## Locating a crystal with a given band gap among crystals of space group Fm-3m that contain chlorine

Here the search runs over 13 crystals of space group Fm-3m that contain chlorine, seeking a band gap of 3.039 eV within 0.200 eV. We compute one candidate at a time, with PBEsol in Quantum ESPRESSO 7.5. For reference, the table below lists the volume per atom of every candidate, taken from earlier calculations.

| candidate | volume per atom (Å³) |
|---|---|
| K3PCl6 | 29.3 |
| Cs2NaLaCl6 | 32.5 |
| Cs2PtCl6 | 29.3 |
| Rb2PtCl6 | 26.8 |
| Na3YCl6 | 28.6 |
| K3InCl6 | 31.4 |
| Rb3ScCl6 | 33.1 |
| K2PtCl6 | 25.3 |
| Rb2WCl6 | 26.4 |
| Rb2PdCl6 | 26.6 |
| Cs2NaSbCl6 | 30.8 |
| Cs2NaYCl6 | 30.3 |
| RbK2ScCl6 | 32.8 |

We choose with a rule drawn from earlier results for crystals of space group Fm-3m that contain chlorine: a larger volume per atom mostly means a larger band gap. The search begins with Rb2WCl6, which gives 0.000 eV. Since this falls short, we choose a candidate with a larger volume per atom, namely K3InCl6 (31.4 Å³). Its result is 3.644 eV. A linear estimate based on the last two results suggests a volume per atom of about 30.6 Å³. We therefore calculate Cs2NaSbCl6, whose volume per atom of 30.8 Å³ is the nearest remaining, and find 2.967 eV. Since the result lies within the tolerance, this is the crystal sought and no further candidates need checking.